For GaCo (CsCl type), the strain along [110] under uniaxial stress giving a mean nearest-neighbour distance of 2.488 Å, to within 0.001 Å, was sought through a series of calculations with PBE in VASP. The available settings were limited to -3.6, -2.4, -1.2 and 0 %, and no runs were made at other values.

The first run, at -3.6 %, gave 2.474 Å. It was known that stretching a crystal usually moves its atoms apart. As the value was too low, -2.4 % was chosen next, and it gave 2.482 Å. A straight line through the last two runs reached the target at about -1.5 %. The nearest available setting, -1.2 %, gave 2.488 Å. The target of 2.488 Å was thereby met within the tolerance, and the search ended after three runs.